**The strain along [010] under uniaxial stress required for a chosen band gap in MgGeO3 (Cmcm)**

We want the strain along [010] under uniaxial stress at which MgGeO3 (Cmcm) has a band gap of 2.734 eV, to within 0.006 eV. The runs use PBEsol in the unnamed plane-wave code. The available settings are 0, +0.75, +1.5 and +2.25 %. There are no runs at any other setting.

Starting point: 0 %, which gives 2.769 eV. Too high at an extreme setting means the search can only move one way. The next run uses +0.75 % and returns 2.733 eV. Inside the tolerance. The search finishes after two runs.